Finding the strain along [001] under uniaxial stress that gives VMo3P4 (Pmm2) a chosen mean nearest-neighbour distance

At which strain along [001] under uniaxial stress does the mean nearest-neighbour distance of VMo3P4 (Pmm2) reach 2.4251 Å, within 0.0005 Å? Calculations with PET-MAD-S 1.6 in UPET 0.3.1 answer this. The search is limited to the settings 0, +1, +2 and +3 %, since runs are possible there and nowhere else.

At 0 %, the first value is 2.4215 Å. So far the result is too low. It is known that stretching a crystal usually moves its atoms apart. This points to +1 % as the next setting, which gives 2.4254 Å. That lies within the tolerance around the target of 2.4251 Å. The search stops here.